## Reaching a target volume per atom in Si2GeSn (P-4m2) by varying the strain along [110] under uniaxial stress

Goal: a volume per atom of 24.749 Å³ for Si2GeSn (P-4m2), within 0.020 Å³, by choosing the strain along [110] under uniaxial stress. Method: PBE, run in VASP 6.6.1. Only the settings -1.6, -0.8, 0, +0.8 and +1.6 % are open to us.

We begin at -1.6 %. The result is 24.658 Å³.

At this point the value is too low. A known fact helps here: stretching a crystal usually gives it more volume. It points the search toward -0.8 %. The value for -0.8 % is 24.745 Å³. This falls within the tolerance. No further runs are needed.